Finding the strain along [110] under uniaxial stress that gives GaCuS2 (I-42d) the wanted volume per atom

For GaCuS2 (I-42d), the volume per atom should come to 19.11 Å³, within 0.01 Å³, and the task is to find the strain along [110] under uniaxial stress that does this. Calculations are made with PET-OMat-S in UPET. The setup allows runs at -3, -2, -1 and 0 %, with no settings in between or beyond these.

I start at -2 %, which gives 18.95 Å³. So far the result is too low. It is known that stretching a crystal usually gives it more volume. That points to -1 % as the next setting, and it gives 19.03 Å³. From the last two runs, a linear estimate gives 0.0 %. The closest setting available is 0 %, and it gives 19.11 Å³. This meets the target of 19.11 Å³ within the tolerance, which ends the search.

Below is the full list of these runs, in the order in which they were run.

\begin{tabular}{lr}
\hline
strain (\%) & volume per atom (Å³) \\
\hline
-2 & 18.95 \\
-1 & 19.03 \\
0 & 19.11 \\
\hline
\end{tabular}